We want to know the pressure for which the volume per atom of ZnAlAuO4 (R3m) comes to 11.34 Å³ within 0.05 Å³. Calculations with PET-OMat-S, carried out in UPET 0.3.1, will tell us. For this task, the runs have been set up at 0, 4, 8 and 16 GPa and at no other settings.

As a starting point we take 4 GPa, and the result is 11.44 Å³.

Since the value is too high and pressure lowers the volume per atom, there is no need to test settings on the other side. The next run, at 16 GPa, produces 10.79 Å³.

Since the results at 4 GPa and 16 GPa bracket the target, the next run is at 8 GPa, in between, and gives 11.20 Å³.

Since 4 GPa and 8 GPa are neighbouring settings and neither of their results comes within the tolerance of the target, there is nothing left to try, even though the target of 11.34 Å³ lies between them. We therefore record 4 GPa, with 11.44 Å³, as the closest setting, and note that linear interpolation puts the target at about 5.7 GPa.